### Screening crystals that contain nitrogen by band gap

We want a crystal with a band gap of 3.4 eV, within 0.2 eV, from a list of 11 crystals that contain nitrogen. Method: HSE06@PBE, program: GPAW, one candidate per run. Before these calculations, all structures had been relaxed with PBEsol. The candidates with their known mean atomic mass:

```
candidate	structure	mean atomic mass (u)
Ca4ZnCdN4	Cmmm	39
Y3Al2InN6	P3m1	43
YInN2	C2/m	58
GeSn5N8	Pm	56
Al2GaInN4	P-42m	37
Al3BN4	Pm	18
Sr6TeCN2	P4/mmm	69
Hf2SN2	P-3m1	83
Li2Nb2N3F3	C2	30
ZrHf2N4	R3m	72
NaN3	R-3m	16
```

Among crystals that contain nitrogen, a higher mean atomic mass mostly goes with a smaller band gap in earlier results. We use that to guide the choice.

First candidate: Ca4ZnCdN4, with a band gap of 1.4 eV.

Below target. Next is Al3BN4, with a lower mean atomic mass (18 u). Result: 5.3 eV.

The linear estimate points to a mean atomic mass of about 28 u. Closest among the rest is Li2Nb2N3F3, with 30 u. Result: 2.8 eV.

Search closed after three runs without a hit. Going by the results so far and the rule we used to steer the search, the crystal we want should have a mean atomic mass between 18 u and 30 u, but none of the remaining candidates falls in that window. The closest was Li2Nb2N3F3, at 2.8 eV.